Among 14 crystals with the Heusler structure, we seek one whose density equals 8.27 g/cm³ within 0.30 g/cm³, evaluating the candidates one after another with PBEsol in GPAW. The mean atomic mass is already known for every candidate and is listed in the table below.

| candidate | mean atomic mass (u) |
|---|---|
| LiGa2Ni | 51.3 |
| Lu2MgAl | 100.3 |
| Ca2LiGa | 39.2 |
| LiGaPd2 | 72.4 |
| Li2AlAg | 37.2 |
| TaAlFe2 | 79.9 |
| MnPd2Ge | 85.1 |
| LiPd2Sb | 85.4 |
| KGa2In | 73.3 |
| KNa2As | 40.0 |
| MnFe2Si | 48.7 |
| CrCo2Si | 49.5 |
| LiZn2Ag | 61.4 |
| LiAl2Ir | 63.3 |

The choice of candidates was guided by earlier results for crystals with the Heusler structure, in which a higher mean atomic mass mostly came with a higher density. The search starts with Li2AlAg, for which the density is 4.13 g/cm³. The result is below the target, so LiGaPd2, with a higher mean atomic mass of 72.4 u, is calculated next and gives 8.98 g/cm³. The straight line through the last two points reaches the target at a mean atomic mass near 67.2 u, and LiAl2Ir, whose mean atomic mass of 63.3 u is closest among those left, yields 7.76 g/cm³. After three runs, no untried candidate remains with a mean atomic mass between 63.3 u and 72.4 u, which is the interval where the results and the guiding rule place the wanted crystal. Of the crystals computed, LiAl2Ir came closest, with 7.76 g/cm³.